Target for GaAs (zinc blende): a density of 5.344 g/cm³, within 0.010 g/cm³. I vary the pressure and calculate each setting with r2SCAN in VASP. The settings available to me are 0, 1, 2 and 3 GPa, and no others.

First run at 3 GPa: 5.480 g/cm³.

The last result is too high, and pressure raises the density. I therefore chose 1 GPa as the next setting. Result: 5.348 g/cm³. 1 GPa meets the target: 5.348 g/cm³, after two runs.